The question is which biaxial strain in the (0001) plane gives ScGe2SbTe5 (P3m1) a mean nearest-neighbour distance of 2.9338 Å, to within 0.0020 Å, and it is answered by r2SCAN+rVV10 calculations in VASP 6.6.1. Here the available settings are -2, -1, 0, +1 and +2 %, and results exist for no others.

We begin at 0 % and obtain 2.9225 Å.

The result up to now is too low. It is known that stretching a crystal usually moves its atoms apart, so the setting should be changed in that sense, and we therefore try +2 %, obtaining 2.9437 Å.

A linear estimate based on the last two runs gives about +1.1 %. The nearest possible setting, +1 %, yields 2.9331 Å.

With this result inside the tolerance, the search is finished.